For PbTe (rock salt), the pressure is varied until the band gap reaches 0.587 eV, within 0.005 eV. Each value comes from WC in Elk. All calculations start from structures relaxed with PBEsol. The calculations can be run at 0, 0.5, 1 and 2 GPa and at no other settings.

The search begins at 0 GPa, with a result of 0.631 eV. 1 GPa is tried next and gives 0.584 eV. It was the only direction left, because the first run used an extreme setting and its value was too high. The result lies within the tolerance, and the search ends after two runs. An interpolation between the runs puts the exact value of 0.587 eV at about 0.936 GPa.